Calculations with PBEsol+D3(BJ) in SIESTA are used to identify which of 10 crystals that contain phosphorus reaches a shear modulus of 31.56 GPa, within 0.50 GPa. The candidates are treated one at a time.

The table below lists the candidates together with their mean nearest-neighbour distance, as obtained in earlier calculations.

| candidate | mean nearest-neighbour distance (Å) |
|---|---|
| AlInP2 (P3m1) | 2.40 |
| In3AsPN (Imm2) | 2.39 |
| Al5As2P3 (I-4m2) | 2.39 |
| GaInAsP (Pmm2) | 2.44 |
| GaIn3P4 (P-43m) | 2.44 |
| In3BP4 (P-43m) | 2.23 |
| In3As2P (Imm2) | 2.57 |
| Al3As2P (Imm2) | 2.39 |
| InP (wurtzite) | 2.54 |
| Ga3As2P (P3m1) | 2.40 |

In crystals that contain phosphorus, as earlier calculations show, a larger mean nearest-neighbour distance mostly coincides with a lower shear modulus. The search takes this tendency as its guide.

The first calculation, for AlInP2, yields 36.61 GPa.

Too high, then. Moving to a larger mean nearest-neighbour distance leads to GaInAsP (2.44 Å), for which the calculation returns 37.05 GPa.

Contrary to expectation, GaInAsP lies further from the target. The mean nearest-neighbour distance alone does not decide the outcome, and the search goes on. Since the value is too high, the next candidate should have a larger mean nearest-neighbour distance. InP, with 2.54 Å, gives 31.59 GPa.

With this value close to 31.56 GPa, the search has found its crystal after three runs.